To find at which strain along [1-100] under uniaxial stress the volume per atom of Ni (hcp) comes to 11.01 Å³, within 0.01 Å³, we ran calculations with MEAM in LAMMPS 22 Jul 2025. Calculations can be run only at the following settings: -1.6, -0.8, 0, +0.8 and +1.6 %.

We start at 0 %, which gives 10.93 Å³. With the result too low, the choice of the next setting follows from the fact that stretching a crystal usually gives it more volume. Running +1.6 % gives 11.02 Å³.

That result is close enough to 11.01 Å³, and the search stops. An interpolation between the runs gives about +1.422 % as the setting for exactly 11.01 Å³.